### Choosing the thickness of a hydrogen-capped film with (11-20) faces that gives Si2GeSn (R3m) its target ionisation energy

Find the thickness of a hydrogen-capped film with (11-20) faces that brings the ionisation energy of Si2GeSn (R3m) to 4.975 eV within 0.020 eV. Calculations use PBE+D3(BJ) in GPAW. The crystal structures had previously been relaxed with r2SCAN. Restrict the search to 4.1, 6.2, 8.3 and 10.3 Å, since these are the only settings at which runs can be carried out.

We start at 8.3 Å and obtain 4.573 eV.
Since the result falls short of the target and one run gives no direction, we next try 4.1 Å and obtain 4.983 eV.
This falls within the tolerance, which ends the search.